We search 10 crystals that contain molybdenum for a volume per atom of 20.821 Å³, within 0.400 Å³. Each candidate is calculated in turn with optB86b-vdW in VASP.

We already have the mean atomic mass for every candidate, as follows.

| candidate | mean atomic mass (u) |
|---|---|
| NbMo3 (P4/mmm) | 95 |
| WMoTe4 (P-3m1) | 132 |
| W2MoC3 (R32) | 83 |
| WMoS4 (P-3m1) | 68 |
| CoRuMo2 (P4/mmm) | 88 |
| WMoP2I2 (Pmc2_1) | 99 |
| PtMoGe (I4mm) | 121 |
| MoSiGe (P3_212) | 66 |
| RuMo (R-3m) | 99 |
| Mo3SiC4 (P-43m) | 45 |

Earlier data on crystals that contain molybdenum show a trend. A higher mean atomic mass mostly comes with a larger volume per atom. We start with Mo3SiC4, which gives 12.221 Å³. Too low. Next is CoRuMo2, whose mean atomic mass is higher at 88 u. The result is 13.644 Å³. The result falls short of the target. We move to PtMoGe, with a higher mean atomic mass of 121 u, and get 15.526 Å³. This is too low. A crystal with a higher mean atomic mass is next: WMoTe4, with 132 u. It gives 25.355 Å³. Result: none found. The search rule and the data collected place the mean atomic mass of the wanted crystal between 121 u and 132 u. Every candidate not yet tried lies outside this range. The closest value was WMoTe4's, at 25.355 Å³.